This section shows how to search a set of 12 crystals that contain indium for a minimum direct gap of 0.303 eV, within 0.030 eV. The minimum direct gap of each candidate is calculated in turn with LDA (VWN) in FLEUR. Before these calculations were made, the structures were relaxed with PBE+D3(BJ). We already know the mean atomic mass of all candidates. It is listed below.

| candidate | structure | mean atomic mass (u) |
|---|---|---|
| LiInPCl | R3m | 47 |
| GaInTeSe | R3m | 98 |
| Ga3InSeS3 | P3m1 | 62 |
| In2SeS | P6_3mc | 85 |
| GaInS2 | R3m | 62 |
| InCuBr4 | C2/m | 83 |
| In2S3 | P-3m1 | 65 |
| InAuBr4 | C2/m | 105 |
| InS | R3m | 73 |
| GaInS2 | P6_3mc | 62 |
| In2SeS | Pm | 85 |
| GaInSe2 | P6_3mc | 86 |

For crystals that contain indium, earlier results suggest a simple rule: where the mean atomic mass is higher, the minimum direct gap is mostly smaller. We let this rule guide the search. We begin with GaInSe2. Its minimum direct gap comes out as 0.213 eV. The result falls short of the target. Following the rule of thumb, we move to a lower mean atomic mass and calculate InCuBr4, whose mean atomic mass is 83 u. The result is 0.327 eV. Since the value lies within the tolerance, this is the crystal we set out to find. In total the search required two runs.